Which of 10 crystals of space group Cmmm has a longitudinal speed of sound of 6.330 km/s, within 0.100 km/s? We calculate the longitudinal speed of sound for one candidate at a time, with SevenNet-0 in SevenNet 0.13.0.

Known mean nearest-neighbour distance of the candidates, from earlier calculations:

```
candidate  mean nearest-neighbour distance (Å)
MnCo2Pt5                                2.7073
ZrTaMo                                  2.7716
Mg3ZnSe4                                2.7271
Ni3RuSi8                                2.3628
ScNbO4                                  2.0261
LuNbO4                                  2.0422
Mo5B6                                   2.0495
Fe2NiPt                                 2.5754
MnCo2Pd5                                2.6993
Fe5Ni3                                  2.4451
```

For crystals of space group Cmmm, earlier results link a larger mean nearest-neighbour distance mostly to a lower longitudinal speed of sound. The next candidate is chosen accordingly.

Starting with Fe5Ni3, we obtain a longitudinal speed of sound of 5.392 km/s. Below target. The next candidate, Ni3RuSi8, has a smaller mean nearest-neighbour distance of 2.3628 Å and gives 5.604 km/s. A straight line through the last two results puts the target at a mean nearest-neighbour distance of about 2.0810 Å. Of the remaining candidates, Mo5B6 comes nearest (2.0495 Å) and gives 6.379 km/s. This crystal fits the target within tolerance, so the search stops here.